At what share of Hg replaced by Cd is the band gap of ZnHgS2 (Cm) equal to 2.9 eV, within 0.1 eV? GLLB-SC calculations in GPAW give the answer. The crystal structures were relaxed beforehand with r2SCAN. Calculations can be done at 0, 33.3, 66.7 and 100 % and at no other setting.

A run at 66.7 % yields 2.4 eV. The result is too low, and a single run cannot tell which way to move. At 100 % it is 2.9 eV. The result lies within the tolerance, so no further run is needed.